Which biaxial strain in the (001) plane brings the mean nearest-neighbour distance of Si5Ge4PbC2 (Cm) to 2.152 Å? We accept results within 0.001 Å. Each run is done with VASP at the r2SCAN level. Runs are only possible at 0, +0.5, +1 and +1.5 %.

We start at 0 %. The result is 2.139 Å. The search stands at a value that is too low. It is known that stretching a crystal usually moves its atoms apart. Following that, the next setting is +1 %. It gives 2.148 Å. The last two runs suggest, by a straight line, a setting of about +1.44 %. The closest we can use is +1.5 %. It gives 2.152 Å. That is close enough to 2.152 Å. We stop after three runs.

The runs above are summed up in the next table. Rows follow the order of the runs.

| strain (%) | mean nearest-neighbour distance (Å) |
|---|---|
| 0 | 2.139 |
| 1 | 2.148 |
| 1.5 | 2.152 |